Adjusting the density of TaVO4 (Cmmm) by pressure

Using MACE-MPA-0 in MACE 0.3.16, we look for the pressure at which TaVO4 (Cmmm) reaches a density of 7.3 g/cm³, allowing a deviation of 0.1 g/cm³. The calculations can only be run at the following settings: 0, 5, 10, 15 and 20 GPa.

Our first run is at 0 GPa. It gives 7.1 g/cm³. As pressure raises the density, and the present value is too low, the search moves towards 5 GPa. With this setting we obtain 7.3 g/cm³. With this value inside the tolerance, the search is complete after two runs.